This section looks for a bulk modulus of 98.0 GPa, to within 3.0 GPa, among 10 crystals that contain lead. The bulk modulus of each candidate is computed separately with r2SCAN in VASP. The mean nearest-neighbour distance of each candidate, known from earlier calculations, is listed below.

```
candidate                   mean nearest-neighbour distance (Å)
TiPbBi2O6 (R3)                                            2.099
LaSnPb2 (P4/mmm)                                          3.460
KPbCl3 (cubic perovskite)                                 3.057
TlPbBr3 (cubic perovskite)                                3.180
NbPbO3 (cubic perovskite)                                 2.197
Cd2SnPbP4 (I-4)                                           2.550
PbO (rock salt)                                           2.610
Pb3TeSeS (P3m1)                                           3.075
MgPbP2 (I-42d)                                            2.562
HgPb3Te4 (Pm-3m)                                          3.219
```

For crystals that contain lead, earlier results indicate that the bulk modulus is mostly lower where the mean nearest-neighbour distance is larger. The choice of candidates follows this.

A first calculation for NbPbO3 gives 194.8 GPa. This is too high, so a crystal with a larger mean nearest-neighbour distance is next: Pb3TeSeS, with a mean nearest-neighbour distance of 3.075 Å. It gives 49.6 GPa. Below the target, the search moves to a smaller mean nearest-neighbour distance and takes PbO (2.610 Å). This gives 99.8 GPa. With a result inside the tolerance, this is the crystal sought, found after three runs.